### Which of the carbon-doped crystals that contain nitrogen has the wanted gap between filled and empty levels

Let's find which of 12 carbon-doped crystals that contain nitrogen reaches a gap between filled and empty levels of 0.25 eV, within 0.05 eV. The gap between filled and empty levels of each candidate comes from r2SCAN in the unnamed code, one at a time.

We can start from what earlier calculations tell us, namely the change in volume per atom of each candidate:

```
candidate  crystal structure                     defect  change in volume (%)
YScInN3                 I4mm  C-doped, cell of 30 atoms                   1.0
Ga4PN3                 P-43m  C-doped, cell of 32 atoms                   0.5
Mg3N2               P6_3/mmc  C-doped, cell of 70 atoms                   0.7
Si3N4                 P6_3/m  C-doped, cell of 42 atoms                   1.0
Hf3Ge3N8                Imm2  C-doped, cell of 28 atoms                   1.3
Al2GaInN4                 Cm  C-doped, cell of 32 atoms                   1.0
GaN              zinc blende  C-doped, cell of 32 atoms                   0.7
ZnAl6SiN8                 Pm  C-doped, cell of 32 atoms                   1.0
Si5GeN8                   Pm  C-doped, cell of 28 atoms                   1.3
Sc2AlN3               P4/mmm  C-doped, cell of 48 atoms                   0.6
Li4HN                 I4_1/a  C-doped, cell of 24 atoms                   3.5
YSc2In2N5               Imm2  C-doped, cell of 30 atoms                   0.9
```

Among carbon-doped crystals that contain nitrogen, a larger change in volume per atom has mostly gone with a larger gap between filled and empty levels in earlier results, so we can use the change in volume per atom as a guide.

Let's begin with C-doped Si5GeN8. Its gap between filled and empty levels is 1.25 eV.

Too high. We go to a smaller change in volume per atom and take C-doped Ga4PN3, whose change in volume per atom is 0.5 %. That gives 0.00 eV.

The result is below the target, so we pick a crystal with a larger change in volume per atom, namely C-doped YSc2In2N5 at 0.9 %, and get 0.14 eV.

Since that's too low, we look for a larger change in volume per atom. For C-doped YScInN3 the change in volume per atom is 1.0 %, and the result is 0.24 eV.

Since the result is within the tolerance of the target value, this is the crystal we wanted.